## Tuning the mean nearest-neighbour distance of Si11Sn (C222) by pressure

At what pressure would the mean nearest-neighbour distance of Si11Sn (C222) reach 2.4725 Å, within 0.0040 Å? Calculations with r2SCAN in GPAW were used to find out. Only a fixed set of settings was available for the simulations: 0, 3, 6 and 12 GPa.

Starting at 0 GPa, the calculation returned 2.5010 Å. The value so far was too high. Since pressure usually brings the atoms closer together, the next run used 6 GPa, which gave 2.4645 Å. Since 0 GPa and 6 GPa bracketed the target, 3 GPa was tried next and gave 2.4822 Å. The target of 2.4725 Å lay between the results for 3 GPa and 6 GPa, two neighbouring settings, but neither came within the tolerance. The closer of the two was 6 GPa, at 2.4645 Å. A straight line between the two results reached the target at about 4.6 GPa.